Of 12 aluminium vacancies, the one whose defect formation energy equals 8.07 eV to within 0.30 eV is to be identified. Calculations are done singly, with MACE-MPA-0 using MACE. From previous calculations, the following values of the outward shift of the neighbours are known for the candidates.

| candidate | crystal structure | defect | mean outward shift of neighbours (Å) |
|---|---|---|---|
| MnAlGe | P4/nmm | Al vacancy, cell of 23 atoms | 0.0 |
| Al3Ag | C2/m | Al vacancy (next to 4 Ag and 8 Al), cell of 35 atoms | 0.0 |
| Al5GaAs4P2 | Cm | Al vacancy (site 2 of 3), cell of 35 atoms | -0.2 |
| Al7GaN8 | Pmm2 | Al vacancy (site 4 of 5), cell of 31 atoms | 0.5 |
| AlGa5N6 | P3m1 | Al vacancy, cell of 47 atoms | 0.2 |
| GaAlAs2 | Cm | Al vacancy (site 1 of 3), cell of 35 atoms | -0.2 |
| MgAl2 | cubic Laves | Al vacancy, cell of 47 atoms | -0.1 |
| Al2NiCu | P4/mmm | Al vacancy, cell of 31 atoms | 0.0 |
| Al3InO6 | Cm | Al vacancy (site 1 of 3), cell of 29 atoms | 0.2 |
| Al2In2AsP3 | Cm | Al vacancy (next to 4 P), +0.5% biaxial strain in the (001) plane, cell of 31 atoms | -0.1 |
| YScAl2N4 | R-3m | Al vacancy, cell of 31 atoms | 0.1 |
| Al2AsP | Cm | Al vacancy (site 2 of 6), cell of 47 atoms | -0.3 |

For aluminium vacancies, previous results indicate that the defect formation energy is mostly higher when the outward shift of the neighbours is larger. This is used to order the candidates.

1. First, the Al vacancy in MgAl2 was calculated, giving 0.40 eV.
2. The result falls short of the target. The next candidate is therefore the Al vacancy in Al7GaN8, whose outward shift of the neighbours is larger at 0.5 Å. Its result was 8.26 eV.

This identifies the crystal in question, and no further candidates were examined.